To identify which of 11 crystals that contain titanium has a mean nearest-neighbour distance of 1.92 Å within 0.02 Å, we calculate the candidates one at a time with SevenNet-l3i5 in SevenNet.

For every candidate, the mean atomic mass is already known and appears in the following table.

<table>
<tr><th>candidate</th><th>structure</th><th>mean atomic mass (u)</th></tr>
<tr><td>TiCr4CN4</td><td>P3m1</td><td>32</td></tr>
<tr><td>Ba2SrTi3O9</td><td>Pmm2</td><td>43</td></tr>
<tr><td>TiCu2HgS4</td><td>I-42m</td><td>63</td></tr>
<tr><td>ZrTiC2</td><td>R-3m</td><td>41</td></tr>
<tr><td>Ti2InS4I</td><td>P4/mmm</td><td>58</td></tr>
<tr><td>TiGeO4</td><td>Cmmm</td><td>31</td></tr>
<tr><td>Zr2HfTiN4</td><td>Pmm2</td><td>58</td></tr>
<tr><td>HfTi3Si4</td><td>Pmmm</td><td>54</td></tr>
<tr><td>TiNi3</td><td>P6_3/mmc</td><td>56</td></tr>
<tr><td>BaTiO3</td><td>R3m</td><td>47</td></tr>
<tr><td>BaTiAl2O6</td><td>R32</td><td>34</td></tr>
</table>

Among crystals that contain titanium, a higher mean atomic mass mostly goes with a larger mean nearest-neighbour distance in earlier results. We use this trend to choose the next candidate.

We start with TiNi3, whose mean nearest-neighbour distance comes out at 2.51 Å. The value exceeds the target, and we choose TiGeO4, whose mean atomic mass is lower at 31 u. It gives 1.93 Å. This crystal meets the requirement, and no further candidates need checking.